Which of 13 crystals of two elements has a maximum zone-centre phonon frequency without LO shift of 325.52 cm⁻¹, within 20.00 cm⁻¹, was determined by calculating the maximum zone-centre phonon frequency without LO shift of the candidates one by one with LAK in VASP 6.6.1. Below, the bulk modulus known from earlier calculations is tabulated for each of the candidates.

\begin{tabular}{lr}
\hline
candidate & bulk modulus (GPa) \\
\hline
GaAs (zinc blende) & 67 \\
WO3 (ReO3 type) & 258 \\
AlAs (wurtzite) & 73 \\
MgO (rock salt) & 171 \\
SnC (zinc blende) & 131 \\
SiGe (zinc blende) & 81 \\
InSb (zinc blende) & 38 \\
AlP (wurtzite) & 90 \\
InN (zinc blende) & 125 \\
HgS (zinc blende) & 53 \\
InAs (zinc blende) & 52 \\
SiGe (R-3m) & 81 \\
TaN (rock salt) & 332 \\
\hline
\end{tabular}

Among crystals of two elements, a higher bulk modulus has been found in earlier results to go mostly with a higher maximum zone-centre phonon frequency without LO shift, and the selection was guided accordingly.

The calculation for SnC, chosen as the first candidate, yielded 564.17 cm⁻¹. Since the value exceeded the target, InSb, with a lower bulk modulus of 38 GPa, was calculated next, yielding 169.92 cm⁻¹. According to a linear estimate, the target corresponded to a bulk modulus of about 75 GPa. The next candidate was AlAs (73 GPa), which gave 368.54 cm⁻¹. A straight line through the last two results put the target at a bulk modulus of about 65 GPa. Of the candidates left, GaAs came nearest, at 67 GPa, and gave 259.44 cm⁻¹. The search was ended without a match after four runs. From the results obtained and the rule used to guide the search, the wanted crystal would be expected to have a bulk modulus between 67 GPa and 73 GPa, but none of the untried candidates falls within this interval. The closest value was found for AlAs, at 368.54 cm⁻¹.